Using PBEsol in the unnamed plane-wave code, we look through 8 crystals of four elements one by one for an effective electron mass of 0.31 mₑ, within 0.01 mₑ.

From previous calculations, the band gap of each candidate is as follows.

\begin{tabular}{lr}
\hline
candidate & band gap (eV) \\
\hline
LaTaPb2O6 (I4/m) & 1.500 \\
Al2In3SbP4 (Cm) & 0.760 \\
Cs12Br5Cl3O2 (R32) & 2.151 \\
KTlPb2I6 (P4/mmm) & 1.302 \\
ScAlGa2O6 (P-6m2) & 2.567 \\
MgAg2SiSe4 (I-42m) & 0.709 \\
ZnH4SN2 (P2\_1) & 3.064 \\
CaZnSi2O6 (C2/c) & 4.146 \\
\hline
\end{tabular}

Among crystals of four elements, a larger band gap has mostly gone with a larger effective electron mass in earlier results. We use this to choose the next candidate.

Starting with ZnH4SN2, the result is 0.63 mₑ. This is above the target, so we move to a crystal with a smaller band gap, namely MgAg2SiSe4 (0.709 eV), which gives 0.11 mₑ. The linear estimate from the last two results is a band gap of about 1.615 eV. The closest remaining candidate is LaTaPb2O6, at 1.500 eV, which gives 0.33 mₑ. From a straight line through the last two results, the band gap we want is about 1.428 eV. The nearest remaining candidate is KTlPb2I6 (1.302 eV), giving 0.16 mₑ. The search has ended without a match. Going by the results so far and the rule that guided the search, the crystal we are after should have a band gap between 1.302 eV and 1.500 eV, but none of the untried candidates falls in that range. The nearest result was for LaTaPb2O6, at 0.33 mₑ.